Which of 12 crystals that contain gallium has a formation energy of -0.81 eV/atom, within 0.10 eV/atom? To answer this, the formation energy is computed with PBE, using Quantum ESPRESSO 7.5, for one candidate at a time.

For all candidates, the mean atomic mass is available in advance, as shown below.

```
candidate,mean atomic mass (u)
RbGaCuN2 (P-4m2),49.35
GaSb3As4 (R3m),91.84
YAlGaN3 (P3m1),37.94
AlGaO3 (Pnma),28.94
LiHf2GaO6 (P4/mmm),52.96
HfTaGaCo3 (P-6m2),100.99
Mn2GaAg4Si (R-3m),79.90
Ga2CdSe4 (I-4),81.11
Ga2In2Sb3P (C2),95.67
Sc2AlGaN4 (R3m),30.33
Ga3Sb3As2N4 (Cm),65.03
YScGaInN4 (Pmm2),46.80
```

The choice is guided by earlier results for crystals that contain gallium, in which a higher mean atomic mass was mostly accompanied by a higher formation energy.

For the first candidate, Sc2AlGaN4, the calculated formation energy is -1.22 eV/atom. Because the last result is too low, the search moves to a crystal with a higher mean atomic mass, namely YScGaInN4 (46.80 u). The result is -0.77 eV/atom. That result is within the tolerance, so this is the crystal that was sought.